## Searching crystals that contain chlorine for the desired density

Which of 10 crystals that contain chlorine has a density of 5.990 g/cm³, within 0.100 g/cm³? The candidates were calculated one at a time with PBE+D3(BJ) in VASP 6.6.1 to answer this. The candidates are listed below together with their mean atomic mass, known in advance.

```
candidate,structure,mean atomic mass (u)
VSbCl,P3m1,69.4
VInP2Cl2,Cm,49.8
CuCl,zinc blende,49.5
TiCdCl6,C2,46.6
TiCl2,CdI2 type,39.6
InCuCl4,C2/m,53.4
CuBiAsCl,P3m1,95.7
CdHgCl4,P-4m2,75.8
InAuSbCl,Pmn2_1,117.2
Sb2Br5Cl,Amm2,84.8
```

The choice of candidates was guided by a trend seen earlier for crystals that contain chlorine: where the mean atomic mass is higher, the density is mostly higher as well.

The first calculation, for InAuSbCl, gives a density of 8.117 g/cm³. Since the result lies above the target, the next candidate has a lower mean atomic mass. It is Sb2Br5Cl, at 84.8 u, and it gives 4.118 g/cm³. From a straight line through the last two results, the target should lie at a mean atomic mass of about 100.0 u. Among the remaining crystals, CuBiAsCl, at 95.7 u, is closest and gives 5.953 g/cm³. This crystal meets the target within the tolerance and ends the search.